Search over strain along [111] under uniaxial stress for a given mean nearest-neighbour distance of IrSb3 (Im-3)

For IrSb3 (Im-3), the strain along [111] under uniaxial stress is varied until the mean nearest-neighbour distance is within 0.001 Å of 2.611 Å. The runs use PBEsol in the unnamed plane-wave code. The available settings are limited to -2.4, -1.6, -0.8 and 0 %.

The first run, at -2.4 %, gives 2.607 Å.

The value so far is too low. Since stretching a crystal usually moves its atoms apart, the next setting is -1.6 %, which gives 2.611 Å. This meets the target within the tolerance. The search ends after two runs.